This experiment determines, with PET-OMAD-S in UPET, the pressure at which Zr2HfNb2N5 (R3m) has a volume per atom within 0.03 Å³ of 10.82 Å³. Only the settings 0, 4, 8, 12 and 16 GPa are available for the calculations.

The first run is made at 4 GPa and gives 11.00 Å³.

The current result is too high. It is known that pressure lowers the volume per atom, so the search moves to 8 GPa, where the value is 10.84 Å³. This is within the tolerance, and the search ends.